## Finding the biaxial strain in the (111) plane that sets the volume per atom of GaAs (zinc blende)

We look for the biaxial strain in the (111) plane at which GaAs (zinc blende) has a volume per atom of 25.136 Å³, within 0.100 Å³. The runs use GFN1-xTB in tblite 0.8.0. Calculations exist for -3, -1.5, 0, +1.5 and +3 % and for no other settings.

A first calculation at −3 % returns 23.068 Å³. The current value is too low, and stretching a crystal usually gives it more volume. We therefore try 0 % and get 24.098 Å³.

A linear estimate from the last two runs points to about +3.0 %. We run the nearest setting, +3 %, and get 25.116 Å³. This is within the tolerance, so the search ends.